Which of 10 crystals of four elements has an effective hole mass of 0.559 mₑ within 0.010 mₑ? Candidates calculated in turn with PBEsol+D3(BJ) using Quantum ESPRESSO. Input structures: relaxed with PBEsol. Band gap for each candidate, from earlier calculations:

```
candidate           band gap (eV)
La8Se7SO4 (P1)              2.047
Mg4Te2SeS (Cm)              1.795
MgCd3Se2S2 (Cmm2)           1.152
Li4Mg4AsP3 (P-43m)          1.220
Mg6TeSeS4 (P3m1)            1.111
Al2GaIn3P6 (P3m1)           0.808
Li4Mg4As3P (P-43m)          1.216
AlGaInP3 (P3m1)             1.068
ZnCd3Se2S2 (Cmm2)           0.792
AlBSbP (P3m1)               0.590
```

Among crystals of four elements, those with a larger band gap have mostly had a larger effective hole mass in earlier results, so the search uses band gap as a guide. Start with La8Se7SO4: 0.740 mₑ. Above target. The next candidate, Li4Mg4AsP3, has a smaller band gap of 1.220 eV and returns 0.349 mₑ. A line through the last two points gives band gap near 1.664 eV. Mg4Te2SeS, at 1.795 eV, is nearest. Result 0.554 mₑ. Accepted as the crystal looked for. Total: three runs.